For Zr2Ni (I4/mcm), which pressure gives a density of 7.795 g/cm³, within 0.010 g/cm³? We answer this with calculations in Quantum ESPRESSO, using PBEsol. Calculations can be run only at the following settings: 0, 1.5, 3 and 4.5 GPa.

At 0 GPa, the starting point, the result is 7.553 g/cm³. As things stand the result is too low. We know that pressure raises the density, and this points towards 3 GPa. That setting gives 7.716 g/cm³. A linear estimate from the last two runs puts the target at roughly 4.5 GPa. We therefore run at 4.5 GPa, the closest available setting, and obtain 7.798 g/cm³. Since this is close enough to 7.795 g/cm³, the search ends at this point.